Among 12 crystals of the Cu3Au type, one with a density of 5.0 g/cm³ within 0.5 g/cm³ is the goal. We compute the density candidate by candidate with PBEsol in VASP.

For every candidate, the mean atomic mass is available beforehand and appears in the table below.

| candidate | mean atomic mass (u) |
|---|---|
| TiH3 | 12.7 |
| Ni3Si | 51.0 |
| YbAl3 | 63.5 |
| HfH3 | 45.4 |
| YPd3 | 102.0 |
| Cd3Ir | 132.4 |
| ZrH3 | 23.6 |
| Pt3Sn | 176.0 |
| Rh3Ir | 125.2 |
| Ti3Nb | 59.1 |
| Ba3Ca | 113.0 |
| MnNi3 | 57.8 |

Earlier results for crystals of the Cu3Au type show that those with a higher mean atomic mass mostly have a higher density, and this guides the choice of the next candidate. First in line is HfH3, with a calculated density of 10.6 g/cm³. That is too high, so the next candidate has a lower mean atomic mass: TiH3, at 12.7 u. It gives 3.6 g/cm³. The last two results, joined by a straight line, reach the target at a mean atomic mass of about 19.2 u. Next comes ZrH3, the closest left at 23.6 u, which gives 5.3 g/cm³. This meets the target of 5.0 g/cm³, so this crystal is the one sought.